Problem: at which share of S replaced by Se does the volume per atom of SiS2 (CdI2 type) reach 21.49 Å³, within 0.08 Å³? Calculations with r2SCAN+D4 in VASP answer this. Runs can be carried out at 0, 25, 50, 87.5 and 100 % and at no other setting.

First run: 0 %, result 18.26 Å³.

The first run lies at a limit of the range, and its result is too low. Only one direction is left. The run at 25 % gives 19.19 Å³.

A straight line through the last two runs reaches the target at about 87 %. The nearest available setting is 87.5 %, which gives 21.32 Å³.

Right direction, too short a step. The next run, at 100 %, gives 21.73 Å³.

The search ends without a match. The neighbouring settings 87.5 % and 100 % give results on either side of 21.49 Å³, and both lie outside the tolerance. The nearer of the two is 87.5 % (21.32 Å³). Linear interpolation places the target at about 93 %.

All runs are summarised below, in the order of execution.

```
share replaced (%),volume per atom (Å³)
0,18.26
25,19.19
87.5,21.32
100,21.73
```